The aim is to find which of 9 crystals that contain carbon has a minimum optical phonon frequency of 162 cm⁻¹, within 4 cm⁻¹. The minimum optical phonon frequency is calculated for one candidate at a time with r2SCAN in the unnamed code. The following values of the volume per atom come from earlier calculations on the candidates.

| candidate | structure | volume per atom (Å³) |
|---|---|---|
| RuW2MoC4 | Pmm2 | 10.22 |
| Nb2InC | P6_3/mmc | 15.83 |
| CaC2 | C2/m | 16.15 |
| SnC | R3m | 16.07 |
| MoSi3C4 | P3m1 | 10.97 |
| Nb2C | CdI2 type | 14.12 |
| CuAg2C3S3N3 | Cm | 20.52 |
| Hf2TiC3 | I4/mmm | 11.79 |
| HfTiC2 | R-3m | 11.33 |

The candidates are crystals that contain carbon. For such crystals that contain carbon, earlier results link a larger volume per atom with a lower minimum optical phonon frequency in most cases. The choice relies on this link. CuAg2C3S3N3 is calculated first and gives 32 cm⁻¹. Since the value is below the target, a crystal with a smaller volume per atom is chosen next. This is Hf2TiC3 (11.79 Å³), which gives 136 cm⁻¹. To bring the value up, RuW2MoC4 is calculated next, with a smaller volume per atom of 10.22 Å³. It yields 162 cm⁻¹. This crystal is the one that was looked for, and the search ends here.